# Search over biaxial strain in the (001) plane for a target density of InAs (zinc blende)

It is to be determined at which biaxial strain in the (001) plane the density of InAs (zinc blende) is 5.60 g/cm³, with a tolerance of 0.01 g/cm³. PBEsol calculations in SIESTA are used for this. Only the settings -2.4, -1.6, -0.8 and 0 % are available for the runs.

A first run was made at 0 %, giving 5.47 g/cm³. The value obtained so far is too low. Since stretching a crystal usually lowers its density, the next run is made with −1.6 %, which gives 5.55 g/cm³. A straight line through the last two runs reaches the target at about −2.60 %. The nearest available setting, −2.4 %, was run next and gave 5.60 g/cm³. The tolerance is met, so the search is ended here.